# Tuning the maximum atomic spin moment of VPt4Ge (P-6m2) by biaxial strain in the (0001) plane

To find out which biaxial strain in the (0001) plane brought the maximum atomic spin moment of VPt4Ge (P-6m2) to 0.854 μB (within 0.004 μB), I did a series of calculations in VASP 6.6.1 with AM05. Runs were possible at -2.4, -1.2, 0, +1.2 and +2.4 % and at no other settings.

At 0 %, the first result was 0.802 μB. The result fell short of the target, and I did not yet know which way to go, so I ran +2.4 % next to find out. It gave 0.852 μB. With that run inside the tolerance, the search was complete after two runs.